Band gap across crystals that contain magnesium

There are 12 crystals that contain magnesium to choose from. We want one whose band gap is 2.3 eV, to within 0.1 eV. The band gap is calculated for each candidate in turn, with Quantum ESPRESSO 7.5 at the PBEsol+U level. All calculations start from structures relaxed with r2SCAN.

The mean atomic mass is already known for every candidate. It is listed below.

```
candidate	mean atomic mass (u)
MgZnSe2 (R-3m)	61.9
MgZnCdO3 (Cm)	41.7
MgZrO3 (P4mm)	32.7
Mg5SeS4 (I-4m2)	32.9
MgHfO3 (P4mm)	50.2
Cs3MgBr5 (I4/mcm)	91.4
MgHg2Te3 (P3m1)	134.7
MgZn3O4 (Amm2)	35.6
MgZn2CdO4 (Pm)	41.4
MgCd2Te3 (P3m1)	105.3
MgZn2Te3 (P3m1)	89.6
MgTiO3 (P4mm)	24.0
```

For crystals that contain magnesium, earlier results link mean atomic mass and band gap. As the mean atomic mass rises, the band gap usually falls. The choice follows that link. We start with MgZn2Te3. The result is 1.3 eV. This is too low. So we pick a crystal with a lower mean atomic mass: MgZnSe2, at 61.9 u. It gives 0.3 eV. The rule of thumb fails for MgZnSe2. Its result moved away from the target, so the mean atomic mass is not the whole story. Since the value is too low, we look for a lower mean atomic mass. MgTiO3 has 24.0 u. It gives 3.2 eV. A straight line through the last two points hits the target near a mean atomic mass of 35.8 u. The best remaining match is MgZn3O4, at 35.6 u. Its result is 1.7 eV. From a linear estimate, the target sits at a mean atomic mass of about 31.0 u. MgZrO3 (32.7 u) is the closest candidate left. We get 2.3 eV. The result is close enough to the target. So this crystal is the one we wanted.